The question is at which biaxial strain in the (0001) plane the volume per atom of WMoSeS3 (P3m1) reaches 18.9 Å³, within 0.1 Å³. I answered it with r2SCAN+D3(BJ) calculations in VASP. The calculations can only be done at -1.2, 0, +1.2 and +2.4 %. Any answer has to come from that set.

The first setting tried is 0 %, which gives 18.5 Å³. As the value is too low and stretching a crystal usually gives it more volume, the search shifts to +1.2 %. That run gave 18.9 Å³. Good enough, as it's inside the tolerance, and the search ends there.